The aim was to find the biaxial strain in the (001) plane at which the minimum direct gap of ScAlO3 (C2/m) reached 4.219 eV within 0.004 eV. This was determined from PBE calculations in CP2K 2026.2. The grid of settings comprised -1.6, -0.8, 0, +0.8 and +1.6 % only.

A first calculation was made at 0 % and gave 4.278 eV. The result exceeded the target. With only one point available, the direction of change was unknown, and a further run at +1.6 % gave 4.217 eV. The result met the target of 4.219 eV within the tolerance, so no further runs were made.